Here the question is which of 14 crystals that contain yttrium reaches an effective electron mass of 0.266 mₑ, give or take 0.030 mₑ. The effective electron mass is computed for one candidate at a time, with LAK in VASP.

Earlier calculations provide the minimum direct gap of all candidates, listed here.

| candidate | structure | minimum direct gap (eV) |
|---|---|---|
| YAlIn2N4 | Cm | 1.598 |
| YScO3 | P3m1 | 4.561 |
| YScGaN3 | Imm2 | 2.228 |
| LuYF6 | P2/m | 7.893 |
| YSc2In2N5 | R3m | 2.289 |
| YAlN2 | P4/mmm | 0.922 |
| Y3Al2InN6 | P31m | 1.870 |
| YScH6O6 | P-6 | 4.417 |
| YAlN2 | R3m | 3.133 |
| Y2Sc2InN5 | R-3m | 1.853 |
| YScAlN3 | P3m1 | 2.166 |
| LaYAl2O6 | P4/mmm | 4.189 |
| LaYAl2O6 | R32 | 5.194 |
| YSc2InN4 | P2/m | 1.437 |

Among crystals that contain yttrium, a larger minimum direct gap has mostly gone with a larger effective electron mass in earlier results. This guides which candidate to try next.

Starting with YScAlN3, we obtain 0.336 mₑ. The result is too high. Going to a smaller minimum direct gap leads us to YAlIn2N4 (minimum direct gap 1.598 eV), with a result of 0.188 mₑ. From a straight line through the two most recent results, the target corresponds to a minimum direct gap of about 1.897 eV. The closest remaining crystal is Y3Al2InN6 (1.870 eV), with a result of 0.267 mₑ. The result is within the tolerance, so this is the crystal we were looking for.